Which of 14 crystals of space group C2 has a band gap of 2.650 eV, within 0.100 eV? To answer this, the band gap was calculated for one candidate at a time with PBEsol in SIESTA 5.4.2. Already available for all candidates is the mean atomic mass, as listed here.

| candidate | mean atomic mass (u) |
|---|---|
| ZnGa4CdSe8 | 77.7 |
| Mg10InTl | 46.9 |
| Si3GeO8 | 23.7 |
| Si2SnO6 | 30.1 |
| Mg4Hg2Te4SeS | 93.3 |
| Si2GeSnO8 | 31.3 |
| LuInSi2O7 | 41.6 |
| Hf2Si3Ge | 85.6 |
| AlGa3In2As6 | 76.3 |
| VSn3Se2S6 | 63.1 |
| Ga5Sb2AsN2 | 69.5 |
| In5Sb2AsN2 | 92.1 |
| In2Ag2Te3S | 107.5 |
| NiSi | 43.4 |

Earlier results for crystals of space group C2 show that those with a higher mean atomic mass mostly have a smaller band gap. This trend guided the choice of candidates. The first candidate is LuInSi2O7, with a calculated band gap of 3.377 eV. The value lies above the target. The search therefore moves to Mg10InTl, whose mean atomic mass of 46.9 u is higher, and obtains 0.000 eV. Joining the last two results by a straight line gives an estimated mean atomic mass of about 42.7 u, and NiSi, with 43.4 u, is the closest candidate left. Its result is 0.000 eV. No crystal meeting the criterion was found. Taken together, the computed results and the search rule place the required mean atomic mass between 41.6 u and 43.4 u, and none of the candidates not yet computed lies in this window. The nearest value obtained was 3.377 eV, for LuInSi2O7.